# Search over strain along [1-100] under uniaxial stress for a target volume per atom of Hf2NbO6 (P-3m1)

For Hf2NbO6 (P-3m1), the strain along [1-100] under uniaxial stress was sought at which the volume per atom equalled 10.401 Å³ to within 0.004 Å³. The volume per atom was calculated with PET-OMAD-S using UPET. No settings other than -1.5, -0.75, 0, +0.75 and +1.5 % could be used for the runs.

A first calculation was carried out at +0.75 % and gave 10.445 Å³. The current value was too high, and because stretching a crystal usually gives it more volume, the search turned to the side this implied. At −0.75 % the result was 10.400 Å³. The value was within the tolerance, so the search concluded after two runs. Exactly 10.401 Å³ would be reached, by interpolation between the runs, at about −0.717 %.